Locating the biaxial strain in the (10-10) plane at which ZnAlAsS (R3m) reaches a target mean nearest-neighbour distance

We want to find the biaxial strain in the (10-10) plane at which ZnAlAsS (R3m) has a mean nearest-neighbour distance of 2.3769 Å, give or take 0.0020 Å. The runs use PBEsol in the unnamed code. For this question the available settings are 0, +1, +2 and +3 %. Intermediate values cannot be run.

At +1 %, the first calculation gives 2.3635 Å. The result so far is too low, and stretching a crystal usually moves its atoms apart. On that basis the search continues with +3 %, which returns 2.3801 Å. The runs at +1 % and +3 % fall on either side of the target. We therefore run at +2 %, between them, and get 2.3717 Å. Neither +2 % nor +3 % gives a result within the tolerance, although the target of 2.3769 Å lies between them and they are adjacent among the available settings. The closer of the two is +3 %, with 2.3801 Å. Drawing a straight line between their results gives an estimate of about +2.6 % for the target.